Here the question is which of 14 crystals that contain zinc gives an elastic constant C33 of 75.54 GPa. A deviation of 4.00 GPa is allowed. The elastic constant C33 is calculated candidate by candidate, using PBE in VASP.

Each candidate's volume per atom comes from an earlier calculation. The table gathers these values.

```
candidate   structure  volume per atom (Å³)
K6ZnTe4        P6_3mc                 40.24
ZnPt           P4/mmm                 14.62
Zn5CdSe2S4       P3m1                 22.24
ZnHgTeS         P-4m2                 28.01
ZnCd2S3         I-4m2                 23.99
Zn2CuAg        P4/mmm                 14.61
Zn2Cd2HgS5        R3m                 23.81
Zn3CdS4          P3m1                 21.58
Zn4Te3Se         P3m1                 28.05
ZnPb3Se3S         R3m                 32.63
MgZnCd2S4         I-4                 23.70
MgZnSe2          R-3m                 20.16
ZnCdTe2         I-42d                 32.68
ZnCuO2          P-4m2                 12.11
```

Among crystals that contain zinc, a larger volume per atom mostly goes with a lower elastic constant C33. Earlier results show this. We use it to pick the next candidate.

The search begins with ZnCdTe2. The elastic constant C33 is 53.31 GPa. The value falls short. So the search moves to a smaller volume per atom. Next is ZnHgTeS, with 28.01 Å³. It yields 62.66 GPa. A linear estimate points to a volume per atom of roughly 21.58 Å³. Of the remaining crystals, Zn3CdS4 is closest, with 21.58 Å³. The calculation gives 125.14 GPa. That is too high. So the next crystal should have a larger volume per atom. The choice is ZnCd2S3, with a volume per atom of 23.99 Å³. It gives 77.46 GPa. This is the crystal we were looking for.